The aim is to find, among 14 crystals of 5 elements, a crystal with a volume per atom of 20.05 Å³ within 0.70 Å³. Candidates are calculated one after another with r2SCAN in GPAW.

Each candidate is listed here with its mean atomic mass, which needs no new calculation.

| candidate | mean atomic mass (u) |
|---|---|
| NaLaHfTiO6 (F-43m) | 48.4 |
| HfSiGePbO8 (P-1) | 51.2 |
| BaSrZrHfO6 (P4mm) | 59.1 |
| Cd2Hg2Te2SeS (Pmm2) | 124.0 |
| TaNbWMoAs8 (Cm) | 96.1 |
| ZrHfTiNbSi4 (Pm) | 65.4 |
| Si4GeSnPbC5 (Cm) | 47.6 |
| Hf2TiSnPb4O12 (I4mm) | 77.2 |
| Al2In2SbAs2P (Pm) | 73.3 |
| CsRbPdIBr5 (Imm2) | 94.6 |
| KPTeH2O3 (Cm) | 31.0 |
| BaSrZnWO6 (F-43m) | 57.0 |
| NaIn2CuTe2Se2 (C2) | 91.2 |
| BaMgCdTeO6 (F-43m) | 49.8 |

Within crystals of 5 elements, those with a higher mean atomic mass have mostly shown a larger volume per atom in earlier results, and this guides the search. Calculating BaSrZnWO6 first gives a volume per atom of 13.03 Å³. The value falls short of the target, so the next choice is Hf2TiSnPb4O12, whose mean atomic mass is higher at 77.2 u. Its result is 13.76 Å³. Since the value is too low, we turn to CsRbPdIBr5, with a higher mean atomic mass of 94.6 u. The result is 34.88 Å³. A linear estimate from the last two results places the target near a mean atomic mass of 82.4 u. The closest remaining candidate is NaIn2CuTe2Se2 (91.2 u), which yields 30.28 Å³. No match was found. The expected mean atomic mass lies between 77.2 u and 91.2 u, based on the results collected and on the rule that steered the search. None of the candidates not yet tried falls inside this interval. The one that came closest was Hf2TiSnPb4O12, with 13.76 Å³.